## Tuning the formation energy of YScN2 (C2) by changing the share of Y replaced by Al

Here we want to know what share of Y replaced by Al brings the formation energy of YScN2 (C2) to -1.557 eV/atom, within a tolerance of 0.020 eV/atom. Each step is a calculation with PBE using VASP. You cannot pick any value you like here. Runs are possible at 0, 33.3, 66.7 and 100 %, and at no other settings.

Starting at 0 %, the result is -1.768 eV/atom. The first run already used a setting at the end of the range, and its value came out too low. That leaves only the settings on one side of it, so the next run uses 66.7 %. It gives -1.497 eV/atom.

Since the results at 0 % and 66.7 % fall on either side of the target, 33.3 % is a sensible next step. It gives -1.609 eV/atom. The search ends without a match. The target of -1.557 eV/atom lies between the results for 33.3 % and 66.7 %, which are neighbouring settings, but neither result is within the tolerance. The closer one is 33.3 %, with -1.609 eV/atom. A straight line between the two results reaches the target at about 49 %.

To keep track of what we did, the next table gathers each run in the order it was made.

```
share replaced (%)	formation energy (eV/atom)
0	-1.768
66.7	-1.497
33.3	-1.609
```